# Tuning the volume per atom of GeBr4 (P2_1/c) by pressure

The question is at which pressure the volume per atom of GeBr4 (P2_1/c) reaches 31.079 Å³, within 0.300 Å³. I answer it with r2SCAN+D3(BJ) calculations in VASP. My calculations are restricted to the settings 0, 1, 2 and 3 GPa, so I cannot evaluate any value in between.

I start at 2 GPa. The result is 29.284 Å³. The last run left the value too low. Given that pressure lowers the volume per atom, the next setting should be 0 GPa. With it I get 34.224 Å³. I estimate the target at about 1.3 GPa with a straight line through the previous two runs. Running at 1 GPa, the nearest setting, I obtain 31.054 Å³. That meets the target of 31.079 Å³ within the tolerance, and the search ends after three runs.

The table below lists all runs described above, in the order in which I made them.

| pressure (GPa) | volume per atom (Å³) |
|---|---|
| 2 | 29.284 |
| 0 | 34.224 |
| 1 | 31.054 |